### Selection of crystals that contain boron by mean nearest-neighbour distance

Among 9 crystals that contain boron, a crystal with a mean nearest-neighbour distance of 1.56 Å within 0.01 Å is sought. The mean nearest-neighbour distance is obtained for one candidate after another from PBE+D3(BJ) calculations in the unnamed code. The table below lists the known mean atomic mass for each candidate.

| candidate | structure | mean atomic mass (u) |
|---|---|---|
| ScB5N6 | P-6m2 | 15.25 |
| AlBN2 | P-3m1 | 16.45 |
| BN | wurtzite | 12.41 |
| Al3B5As8 | P3m1 | 45.90 |
| InB5N6 | P-6m2 | 21.08 |
| GaB3P2N2 | Cm | 24.01 |
| GaB3P2N2 | Pmm2 | 24.01 |
| GaB3P2N2 | Imm2 | 24.01 |
| Al3B5N8 | P3m1 | 15.44 |

Within crystals that contain boron, earlier results show a larger mean nearest-neighbour distance for most of those with a higher mean atomic mass. This serves as a guide in choosing among the candidates. The search begins with GaB3P2N2 (Cm). Its mean nearest-neighbour distance is calculated as 1.67 Å. The result lies above the target, so AlBN2 is taken next because of its lower mean atomic mass of 16.45 u. It gives 1.65 Å. With the result too high, a candidate with a lower mean atomic mass is selected, namely BN at 12.41 u. It yields 1.56 Å. This is the crystal that was sought, and the search ends.